Search for a target surface energy among films with (10-10) faces

The aim is a crystal among 12 films with (10-10) faces whose surface energy is 0.60 J/m², within 0.10 J/m². The surface energy is obtained with PBE in Quantum ESPRESSO for one candidate after another. Earlier calculations give the mean nearest-neighbour distance for every candidate, as listed below.

\begin{tabular}{lrrr}
\hline
candidate & crystal structure & film & mean nearest-neighbour distance (Å) \\
\hline
TaN(10-10) & P-62m & 7.6 Å & 2.0920 \\
Ti2O(10-10) & CdI2 type & 7.7 Å & 2.0630 \\
PdTe2(10-10) & CdI2 type & 10.6 Å & 2.6804 \\
Ta2NbN3(10-10) & P-62c & 13.6 Å & 2.0532 \\
K3I2Br(10-10) & P-3m1 & 4.3 Å & 3.2646 \\
TaMoN2(10-10) & P-3m1 & 5.0 Å & 2.1208 \\
TaNb2N3(10-10) & P-62m & 13.4 Å & 2.1471 \\
Al3Pt2(10-10) & P-3m1 & 7.3 Å & 2.4839 \\
Zn(10-10) & hcp & 13.8 Å & 2.6558 \\
MgTe(10-10) & wurtzite & 4.0 Å & 2.7428 \\
CuCl(10-10) & wurtzite & 13.3 Å & 2.2849 \\
In3Ag2(10-10) & P-3m1 & 8.3 Å & 2.8624 \\
\hline
\end{tabular}

Among films with (10-10) faces, a larger mean nearest-neighbour distance has mostly gone with a lower surface energy in earlier results. The search uses this to pick the next candidate.

1. For Al3Pt2(10-10), the first candidate, the surface energy comes out as 1.81 J/m².
2. Too high, so the search moves to a larger mean nearest-neighbour distance. In3Ag2(10-10), with 2.8624 Å, gives 0.53 J/m².

This is the crystal that was looked for, and the search ends.